Finding the biaxial strain in the (10-10) plane at which MgCdS2 (P3m1) reaches a target volume per atom

At which biaxial strain in the (10-10) plane does the volume per atom of MgCdS2 (P3m1) come to 24.10 Å³, within 0.03 Å³? This was determined from HSE06 calculations in the unnamed code. Within this study, runs can be made at -1, 0, +1 and +2 % and at no other setting.

The first run, at −1 %, gives 23.86 Å³.

At this stage the result was too low. It is known that stretching a crystal usually gives it more volume, so 0 % was chosen next, giving 24.09 Å³. The result agrees with the target of 24.10 Å³ within the tolerance, so the search stopped here.